Here it is shown how one of 12 crystals that contain indium can be found with a Young's modulus within 8.0 GPa of 95.8 GPa. Each calculation is made with PET-OMat-S in UPET 0.3.1 and covers a single candidate. Earlier calculations have provided the formation energy of all candidates. They are collected in the following table.

```
candidate         structure  formation energy (eV/atom)
MnCrInCu               P4mm                       0.307
Al2InAsN2              Imm2                      -0.649
Ga4In4Sb5As3           Pmm2                      -0.152
Y2Sc2InN5                Cm                      -1.403
Al2InP3                P3m1                      -0.471
In3CoNi2               Cmmm                      -0.096
In2Au          antifluorite                      -0.257
AlGa4In3N8               Pm                      -0.376
Al3In3Co2CuAu            Pm                      -0.147
Y2ScInN4               P2/m                      -1.289
In3B2As5                R3m                       0.195
Ga3In2Sb3As2             Cm                      -0.157
```

Earlier results for crystals that contain indium show that those with a higher formation energy mostly have a lower Young's modulus. This is used to guide the choice of the next candidate.

The calculation is first made for In2Au, giving 59.8 GPa. The value is too low. The next candidate is therefore Al2InP3, whose formation energy of -0.471 eV/atom is lower, and 102.1 GPa is found for it. The target, 95.8 GPa, is met within the tolerance, so the search ends with this crystal after two runs.